The question was which of 11 crystals that contain nitrogen had a density of 7.00 g/cm³, within 0.10 g/cm³. We calculated the density one candidate at a time, with PBE in the unnamed code. The table below lists the known mean atomic mass of each candidate.

```json
[
  {"candidate": "LaNb2N3", "structure": "P4/mmm", "mean atomic mass (u)": 61.1},
  {"candidate": "LuSc2N3", "structure": "P6/mmm", "mean atomic mass (u)": 51.2},
  {"candidate": "CaZr2N2", "structure": "P-4m2", "mean atomic mass (u)": 50.1},
  {"candidate": "Zn2Si2N", "structure": "P-6m2", "mean atomic mass (u)": 40.2},
  {"candidate": "Ge2N", "structure": "I4_1/amd", "mean atomic mass (u)": 53.1},
  {"candidate": "CsSn2N3", "structure": "P6/mmm", "mean atomic mass (u)": 68.7},
  {"candidate": "Cs2CaPtC6N6", "structure": "Fm-3m", "mean atomic mass (u)": 41.1},
  {"candidate": "Li3ZrN", "structure": "P6/mmm", "mean atomic mass (u)": 25.2},
  {"candidate": "BN", "structure": "Aem2", "mean atomic mass (u)": 12.4},
  {"candidate": "Y2AlN3", "structure": "P-3m1", "mean atomic mass (u)": 41.1},
  {"candidate": "Si5N", "structure": "Cm", "mean atomic mass (u)": 25.7}
]
```

Earlier results for crystals that contain nitrogen showed a pattern. Those with a higher mean atomic mass mostly had a higher density. This guided the choice.

First came LaNb2N3. Its density was 5.88 g/cm³.

Below the target. A crystal with a higher mean atomic mass was needed. We took CsSn2N3 (68.7 u), which gave 7.05 g/cm³.

This was the crystal we were looking for. The search stopped.